### Which share of Mn replaced by Mo gives the wanted lattice parameter a for VMn (CsCl type)

The lattice parameter a of VMn (CsCl type) should come to 2.9341 Å, within 0.0030 Å. The question is which share of Mn replaced by Mo achieves this. Runs with PBE in GPAW are used to find out. Only 0, 6.25, 12.5 and 25 % can be used. Other settings are not available for runs.

The opening run uses 12.5 %. It yields 2.9062 Å.

The value is below the target. One run does not show which way to go. So a second run is made at 25 %, giving 2.9346 Å. This lies within the tolerance. The search took two runs.